# A search among crystals of space group P-6m2 for a prescribed degree of spin polarisation near the Fermi level

For 8 crystals of space group P-6m2, the degree of spin polarisation near the Fermi level is computed candidate by candidate with WC in Quantum ESPRESSO until one reaches 28.40 % within 1.00 %. The calculations used structures relaxed at the PBEsol level. The mean atomic mass of each candidate is known beforehand and listed below.

| candidate | mean atomic mass (u) |
|---|---|
| InCo4Bi | 93.26 |
| Co3Si2 | 46.59 |
| Co2NiCu | 60.03 |
| Ca3VAs2C | 47.58 |
| Cs2TiPCl | 76.02 |
| Co2NiIr | 92.19 |
| FeCo2Ni | 58.10 |
| Co2NiRu | 69.41 |

Earlier results for crystals of space group P-6m2 show that a higher mean atomic mass mostly accompanies a higher degree of spin polarisation near the Fermi level. This trend guides the choice of candidates. Starting with InCo4Bi, the degree of spin polarisation near the Fermi level is 62.09 %. Since the result is too high, the next candidate has a lower mean atomic mass. Co2NiCu, with 60.03 u, gives 64.10 %. Co2NiCu departs from the assumed trend, so factors other than mean atomic mass also contribute. The search continues. The next candidate, Co3Si2, has a lower mean atomic mass of 46.59 u, chosen because the last result was too high. Its result is 28.77 %. This crystal is therefore identified as the one sought, and no further candidates are examined.